## Finding the strain along [001] under uniaxial stress that gives TiTaRu2 (P4/mmm) a target uniaxial stress

Using SevenNet-l3i5 in SevenNet, we looked for the strain along [001] under uniaxial stress at which the uniaxial stress of TiTaRu2 (P4/mmm) equals 0.42 GPa to within 0.09 GPa. Runs are only possible at the following settings: -1, -0.5, +0.5 and +1 %.

Starting from −0.5 %, the result is −0.46 GPa.

Our current value is too low. Physics points the way here: more stretching needs more tensile stress. Following that, we moved to +0.5 % and obtained 0.39 GPa. This lies within the tolerance of the target, so the search ends here, after two runs.